Using GPAW with PBEsol, we looked for the biaxial strain in the (100) plane at which Ga3AlAs4 (Pmm2) attains a volume per atom of 22.71 Å³, accepting results within 0.06 Å³. Runs are available at -2, -1, 0, +1 and +2 % and at no other settings.

The first run, at 0 %, gives 23.01 Å³. The value so far is too high. Since stretching a crystal usually gives it more volume, the next run moved to −1 %, which gave 22.70 Å³. This meets the target of 22.71 Å³ within the tolerance, which concludes the search.